Which of the films with (11-20) faces has the wanted electron affinity

Among 10 films with (11-20) faces, we looked for one with an electron affinity of 4.21 eV, within 0.06 eV. The electron affinity was calculated with HSE06 in VASP, candidate by candidate. We did not relax the structures here. That had been done earlier with PBE.

Earlier work had computed the band gap for all candidates. The values follow.

```json
[
  {"candidate": "GeTe(11-20)", "crystal structure": "R3m", "film": "10.5 Å", "band gap (eV)": 1.034},
  {"candidate": "Ga2SbAs(11-20)", "crystal structure": "P3m1", "film": "8.5 Å", "band gap (eV)": 1.669},
  {"candidate": "ZnCdTe2(11-20)", "crystal structure": "P3m1", "film": "4.5 Å", "band gap (eV)": 3.195},
  {"candidate": "In3SbP2(11-20)", "crystal structure": "P3m1", "film": "6.6 Å", "band gap (eV)": 1.148},
  {"candidate": "In6BiSb3As2(11-20)", "crystal structure": "–", "film": "7 Å, As at the surface", "band gap (eV)": 0.800},
  {"candidate": "Si3GeSn2(11-20)", "crystal structure": "P3m1", "film": "6.3 Å, H-capped", "band gap (eV)": 2.132},
  {"candidate": "Ca2TeSe(11-20)", "crystal structure": "R-3m", "film": "6.5 Å", "band gap (eV)": 1.794},
  {"candidate": "Al2AsP(11-20)", "crystal structure": "R3m", "film": "6.0 Å", "band gap (eV)": 0.979},
  {"candidate": "RhAgO2(11-20)", "crystal structure": "R-3m", "film": "9.3 Å", "band gap (eV)": 1.338},
  {"candidate": "Na3I2Cl(11-20)", "crystal structure": "P-3m1", "film": "8.8 Å", "band gap (eV)": 4.396}
]
```

Among films with (11-20) faces, a larger band gap had mostly gone with a smaller electron affinity in earlier results. We used this to choose.

The search began with Ca2TeSe(11-20), which gave 2.70 eV.

Below the target. A crystal with a smaller band gap was needed. We took In6BiSb3As2(11-20) (0.800 eV), which gave 4.21 eV.

That was within the tolerance, so this crystal was the one sought. No more crystals were tried.